Finding the strain along [111] under uniaxial stress that gives HfNF (half-Heusler) a target mean nearest-neighbour distance

The task is to find the strain along [111] under uniaxial stress at which HfNF (half-Heusler) has a mean nearest-neighbour distance of 2.173 Å, to within 0.003 Å. The calculations use LDA in VASP. Only -3.6, -2.4, -1.2 and 0 % can be chosen as settings for a run.

We start at 0 % and obtain 2.192 Å. The value so far is too high. Since stretching a crystal usually moves its atoms apart, the next run uses −2.4 %, which gives 2.152 Å. Fitting a straight line through the last two results gives about −1.1 %. The next run is at −1.2 %, as close as we can get, and it gives 2.171 Å. With this, we are within the tolerance of the target, and no further runs are needed.

The table below lists every run described above, in the order in which it was made.

| strain (%) | mean nearest-neighbour distance (Å) |
|---|---|
| 0 | 2.192 |
| −2.4 | 2.152 |
| −1.2 | 2.171 |